# Search over share of La replaced by Y for a target volume per atom of La2TaNbO8 (C2)

Calculations with MACE-MPA-0 in MACE are used to find the share of La replaced by Y at which the volume per atom of La2TaNbO8 (C2) comes to 13.47 Å³, within 0.07 Å³. For this question, results can be obtained at 0, 25, 50, 75 and 100 % only.

A first run was made at 100 %, giving 12.75 Å³. The first run used an extreme setting and gave too low a value. The search can therefore proceed in one direction only, and 75 % is selected next. The result is 13.10 Å³. According to a straight line through the last two points, the target lies at about 49 %. A run at the nearest setting, 50 %, yielded 13.45 Å³. As the target is reached within the tolerance, the search is stopped. Three runs were made in all.

All completed runs are given in the following table, listed in the order in which they were made.

\begin{tabular}{lr}
\hline
share replaced (\%) & volume per atom (Å³) \\
\hline
100 & 12.75 \\
75 & 13.10 \\
50 & 13.45 \\
\hline
\end{tabular}